Goal: find the strain along [001] under uniaxial stress at which SiGe3 (C2/m) has a density of 4.597 g/cm³, within 0.004 g/cm³. We use r2SCAN calculations in the unnamed plane-wave code. Values are available at 0, +1, +2 and +3 %. Other settings have no entries.

We start at 0 %. This gives 4.627 g/cm³. The value so far is too high. Since stretching a crystal usually lowers its density, the next run uses +1 %. It gives 4.597 g/cm³. This is within the tolerance. The search ends here.